To find the strain along [001] under uniaxial stress at which TiAl3 (I4/mmm) has a c-axis product of resistivity and mean free path of 15.73 ×10⁻¹⁶ Ω m² (within 0.04 ×10⁻¹⁶ Ω m²), I did a series of PBEsol runs with VASP. The set-up only allows runs at -0.8, 0, +0.8 and +1.6 %, so I can't check any intermediate values.

Starting at 0 %, I obtained 15.17 ×10⁻¹⁶ Ω m². Since the result is below the target and one run says nothing about the direction, I ran a second calculation at -0.8 %, which came to 14.89 ×10⁻¹⁶ Ω m². A straight line through the last two runs reaches the target at about +1.60 %. The nearest available setting is +1.6 %, which gave 15.72 ×10⁻¹⁶ Ω m². That falls within the tolerance, so no further runs were needed.

In case it's useful, here is the full set of runs, in the order they were done.

\begin{tabular}{lr}
\hline
strain (\%) & c-axis product of resistivity and mean free path (×10⁻¹⁶ Ω m²) \\
\hline
0 & 15.17 \\
-0.8 & 14.89 \\
1.6 & 15.72 \\
\hline
\end{tabular}